## Reaching a target distance to the site's neighbours in SiO2 (I-42d) by adjusting the share of Si replaced by Li

This section asks what share of Si replaced by Li brings the distance to the site's neighbours of SiO2 (I-42d) to 1.85 Å. A tolerance of 0.01 Å applies, and the calculations use PBEsol in the unnamed code. No settings other than 0, 6.25, 12.5 and 25 % can be run.

A first run at 25 % gives 1.92 Å.

The opening run, at an outermost setting, returned a value above the target. All remaining candidates lie on one side of it. The search continues with 12.5 %, which gives 1.85 Å.

This lies within the tolerance of the target, and the search ends.